Target: a mean nearest-neighbour distance of 1.826 Å for WMoO6 (Imma), within 0.002 Å. The biaxial strain in the (001) plane is varied in r2SCAN runs with VASP 6.6.1. We can run at -1.5, 0, +1.5 and +3 % only.

The search starts at +3 %, which gives 1.841 Å. The current result is too high. This points to 0 %, because stretching a crystal usually moves its atoms apart, and the run at 0 % gives 1.812 Å. From the last two runs, a straight line points to about +1.4 %. Running at the nearest setting, +1.5 %, gives 1.826 Å. The target, 1.826 Å, is reached within tolerance, so the search ends here after three runs.